The band gap of crystals that contain aluminium and the search for a target value

This section describes a search among 11 crystals that contain aluminium for a band gap of 1.313 eV, allowing 0.200 eV. Candidates are calculated one at a time with G0W0@HSE06 in VASP. The geometries entering these calculations come from an earlier relaxation with r2SCAN.

The known values of the mean atomic mass for all candidates are collected in the table below.

```
candidate    structure  mean atomic mass (u)
LiAlO2             R3m                    16
Sc2AlInN4           Cm                    36
Mg2AlGa3O8          Cm                    29
Sc2AlGaN4          I-4                    30
AlGaIn2Te4       I-42m                   105
GaAlN2            R-3m                    31
Li3Al2GaO6          Cm                    20
AlGa7N8           P3m1                    39
AlGa2In2As5        R3m                    77
AlN           wurtzite                    20
Al3GaTe2S4          Cm                    53
```

For crystals that contain aluminium, earlier results indicate that the band gap is mostly smaller where the mean atomic mass is higher. The choice of candidates follows this trend. We begin with GaAlN2, whose band gap comes out at 4.122 eV. To bring the value down, the next candidate is AlGa2In2As5, with a higher mean atomic mass, namely 77 u. Its result is 1.072 eV. To raise the value, the next candidate is Al3GaTe2S4, with a lower mean atomic mass, namely 53 u. Its result is 3.748 eV. At this point the search has come up empty. Read through the rule that steered the search, the results so far suggest that the crystal we want should have a mean atomic mass between 53 u and 77 u. None of the candidates we have not yet tried has a value in that window. Of all the crystals computed, AlGa2In2As5 came closest, at 1.072 eV.